**Searching crystals of space group P-62m that contain boron for a given mean nearest-neighbour distance**

Using LDA calculations in SIESTA 5.4.2, one crystal at a time, we look among 9 crystals of space group P-62m that contain boron for a mean nearest-neighbour distance of 2.3409 Å, within 0.0200 Å. For each candidate we already know the mean atomic mass, as shown in the following table.

| candidate | mean atomic mass (u) |
|---|---|
| InB5P6 | 30 |
| NbMnB | 53 |
| HfRuB | 97 |
| ScB5P6 | 24 |
| HfCoB | 83 |
| NbRuB | 68 |
| AlB5P6 | 22 |
| Ni6Si2B | 47 |
| NbFeB | 53 |

Among crystals of space group P-62m that contain boron, earlier results show that a higher mean atomic mass mostly goes with a larger mean nearest-neighbour distance. This trend helps us decide which candidate to try next.

1. The first candidate is NbMnB, and its mean nearest-neighbour distance comes out as 2.2513 Å.
2. We are below the target and therefore move to a higher mean atomic mass. For NbRuB, at 68 u, we find 2.3338 Å.

This crystal is therefore the one we were looking for.